This page records a search for the share of Al replaced by Ga at which the volume per atom of SrAlGe (P-6m2) comes to 24.225 Å³, with a tolerance of 0.040 Å³. All runs use PBEsol in the unnamed plane-wave code. We can run calculations at 0, 25, 50, 75 and 100 % and at no other settings.

A first calculation at 0 % yields 24.730 Å³. The first run used the setting at one end of the range, and its value came out too high. That leaves only the settings on one side, so 25 % is tried next. It gives 24.601 Å³. Drawing a straight line through the last two results puts the target at roughly 98 %. We therefore run at 100 %, the closest setting available, and get 24.142 Å³. A linear estimate from the last two runs gives about 86 %. The nearest setting we can use is 75 %, and it yields 24.334 Å³. Since 75 % and 100 % are next to each other among the settings and the target of 24.225 Å³ lies between their results, there is nothing further to try. Neither is within the tolerance. The nearer result is 24.142 Å³, for 100 %, and a straight line between the two reaches the target at about 89 %.